At what biaxial strain in the (100) plane does the volume per atom of Zr2TeN (Pmm2) reach 18.78 Å³, to within 0.08 Å³? We answer this with calculations using PBE in GPAW 26.7.0. Runs are available at -3, -1.5, 0, +1.5 and +3 % only, so the answer must be sought among these settings.

At −1.5 % the calculation gives 17.89 Å³. As the current value is too low and stretching a crystal usually gives it more volume, the search moves to +1.5 %. This gives 18.81 Å³.

We are within the tolerance, so the search is complete. By interpolation between the runs made, the value would equal 18.78 Å³ at roughly +1.40 %.